Finding the pressure that gives Al5InN6 (P3m1) a prescribed density

The density of Al5InN6 (P3m1) is to be brought to 4.319 g/cm³, with a tolerance of 0.020 g/cm³, by varying the pressure. All values are obtained from PBEsol calculations in VASP 6.6.1. The settings at which a calculation may be performed are restricted to 0, 5, 10, 15 and 20 GPa.

At 0 GPa, the calculation yields 4.108 g/cm³. The next setting is fixed by the observation that pressure raises the density. As the present value is too low, the run is made at 5 GPa. It gives 4.214 g/cm³. The linear estimate from the last two runs is about 10.0 GPa. Since 10 GPa is the nearest available setting, it is chosen, and it gives 4.313 g/cm³. This value is accepted, as it lies within the tolerance of the target.